For Zr2Hf3CN4 (R3m), the aim is to find the biaxial strain in the (10-10) plane at which the density comes to 11.28 g/cm³ within 0.02 g/cm³. Calculations with PBEsol, carried out in VASP 6.6.1, settle the matter. Runs are possible at no settings other than -1, 0, +1 and +2 %, so the question can be answered only to within the spacing of this set.

At +2 %, the starting point, the result is 10.86 g/cm³. It is known that stretching a crystal usually lowers its density. With the current value too low, this fixes the side on which the search must continue, and the run with 0 % returned 11.15 g/cm³. On a linear estimate based on the last two runs the target lies at roughly -0.9 %. Of the settings available, -1 % comes closest, and there the result is 11.29 g/cm³. This lies within the tolerance, and the search ends here.

All of these calculations are gathered in the table that follows, in the order in which they were performed.

```
strain (%),density (g/cm³)
2,10.86
0,11.15
-1,11.29
```